Finding the share of Sn replaced by Bi at which the distance to the site's neighbours of SnO (Pmn2_1) is 2.162 Å, within 0.006 Å, took several PBE+D3(BJ) calculations in Quantum ESPRESSO, which I describe below. The settings open to us are 0, 6.25, 12.5 and 25 %, and no other values can be run.

At 25 %, the first calculation came out at 2.284 Å. Since the starting run sat at the extreme end of the range and its result was already too high, the search could only move the other way. I tried 6.25 % next and got 2.197 Å. Since the last step helped but did not go far enough, I pushed on to 0 %, where the result was 2.161 Å. Since this lies within the tolerance, the search was complete after three runs. An interpolation between the runs puts exactly 2.162 Å at around 0.17 %.